The question here is at which shear strain between [11-20] and [1-100] the mean nearest-neighbour distance of SiGe3 (R-3m) reaches 2.427 Å, within 0.001 Å. Calculations with PET-OMat-S in UPET answer it. Since the calculations can only be done at 0, +1.5, +3 and +4.5 %, the question really comes down to which of these settings gets closest.

Starting at 0 %, the value is 2.438 Å.

Starting at an extreme setting has a useful consequence here: the value was too high, so every remaining candidate lies on the same side. The next run used +3 % and returned 2.428 Å. That is within the tolerance, so the search stops here.